This section looks for the pressure at which Te2C (Pbcn) has a density of 4.8 g/cm³. A deviation of 0.1 g/cm³ is allowed. The calculations use rVV10 in the unnamed code. The set of possible settings is 0, 0.5, 1 and 2 GPa, and no others can be run.

The first calculation is at 0 GPa. The result is 4.4 g/cm³. So far the result is too low. Since pressure raises the density, the next setting should be 0.5 GPa. The run with 0.5 GPa gives 4.6 g/cm³.

I drew a straight line through the last two results. It meets the target at about 1.00 GPa. The nearest setting is 1 GPa, which gives 4.8 g/cm³. The target of 4.8 g/cm³ is met within the tolerance. The search took three runs.